At which share of As replaced by P does the lattice parameter c of Sc3B5As8 (Pm) come to 14.378 Å, within 0.020 Å? Calculations with PET-OMat-S in UPET answer this. Runs are available only at the following settings: 0, 12.5, 87.5 and 100 %.

Starting at 12.5 %, the calculation gives 14.314 Å. That is too low. One run does not show which way to go, so a second run follows at 0 %. It gives 14.425 Å. No setting meets the tolerance. The target of 14.378 Å lies between the results for 0 % and 12.5 %, but neither is close enough. The closest is 0 %, with 14.425 Å. A straight line between the two results reaches 14.378 Å at about 5 %.